Picking a crystal by its minimum direct gap among crystals of space group Pmm2

We search 8 crystals of space group Pmm2 for a minimum direct gap of 0.925 eV, within 0.040 eV, calculating one candidate after another with PBE+D3(BJ) in Quantum ESPRESSO. The atoms sit where a prior PBE relaxation put them.

We already have the mean atomic mass of each candidate, shown below.

```
candidate,mean atomic mass (u)
Zn2Cd2TeSe3,90.0
Cd3HgSe2S2,95.0
AuSn2AsO6,60.5
AuSn2PO6,56.1
Mg2Cd2TeSe3,79.7
Al2InP3,43.6
Zn3HgSe2S2,77.3
Mg3HgSe2S2,61.9
```

We can use what is known for crystals of space group Pmm2. In earlier results, those with a higher mean atomic mass mostly had a smaller minimum direct gap, so that is how we pick.

1. We start with Al2InP3: 1.602 eV.
2. Too high, which points to a higher mean atomic mass. Mg3HgSe2S2, at 61.9 u, gives 1.306 eV.
3. A linear estimate through the last two points suggests a mean atomic mass near 85.5 u. Zn2Cd2TeSe3, with 90.0 u, is the nearest candidate left, and it gives 0.369 eV.
4. A straight line through the last two results puts the target at a mean atomic mass of about 73.3 u. The nearest remaining candidate is Zn3HgSe2S2, at 77.3 u, and it gives 0.556 eV.

So here is where the search ends. Going by the results so far and the rule we searched with, the crystal we want should have a mean atomic mass between 61.9 u and 77.3 u. None of the untried candidates falls in that window. The closest we got was Zn3HgSe2S2, at 0.556 eV.